This memo records a search for the pressure at which Sr2ZrTiO6 (I4/m) reaches a minimum direct gap of 2.790 eV, give or take 0.009 eV. All runs use PW91 in VASP. All structures used here had already been relaxed with PBE. For this check, calculations are possible at 0, 2, 4, 6 and 8 GPa only, and I cannot add intermediate settings.

A first calculation at 0 GPa yields 2.611 eV. I began at one end of the available settings. The value was too low, so the only settings left to try were on one side, and I continued with 2 GPa. It gave 2.657 eV. The straight line through the last two results meets the target at about 7.8 GPa. At 8 GPa, the closest setting, the result is 2.786 eV. This value is acceptable, and I stopped the search.